# Biaxial strain in its plane required for a target mean nearest-neighbour distance in HfTe5 (single layer)

Calculations with PBE in SIESTA determine the biaxial strain in its plane at which the mean nearest-neighbour distance of HfTe5 (single layer) comes to 2.9399 Å, within 0.0006 Å. Runs are available only at -1.5, 0, +1.5 and +3 %.

The first run, at 0 %, gives 2.9380 Å.

So far the value was too low. The next setting, +3 %, lies on the side indicated by the fact that stretching a crystal usually moves its atoms apart. Its result was 2.9447 Å.

A straight line through the last two runs reaches the target at about +0.9 %. The nearest available setting, +1.5 %, gives 2.9395 Å.

This is within the tolerance. The search ends after three runs.